## A wanted minimum direct gap and where to find it among crystals of space group R-3

We now ask which of 12 crystals of space group R-3 has a minimum direct gap of 2.418 eV, within 0.100 eV, calculating the minimum direct gap for one candidate at a time with LDA in SIESTA.

Before starting, we list the volume per atom of each candidate, which is known from earlier calculations.

```
candidate,volume per atom (Å³)
MgCdC2O6,9.9
KTaO3,14.4
TiZnCl6,20.1
LiBiO3,12.1
Ba2TaBiO6,15.3
MgGeO3,9.7
AgPO3,10.2
Li8PbO6,9.1
MgTiSe3,21.4
Ba2BiSbO6,15.4
Li2TaNbO6,10.3
Li8HfO6,8.5
```

Earlier results for crystals of space group R-3 show that those with a larger volume per atom mostly have a smaller minimum direct gap, and this guides our choice among the candidates.

1. For the first candidate, Li8HfO6, the minimum direct gap comes to 5.731 eV.
2. As the last result is too high, we pick Ba2BiSbO6, whose volume per atom of 15.4 Å³ is larger, and find 2.483 eV.

That falls within the tolerance, so the search ends here with this crystal after two runs.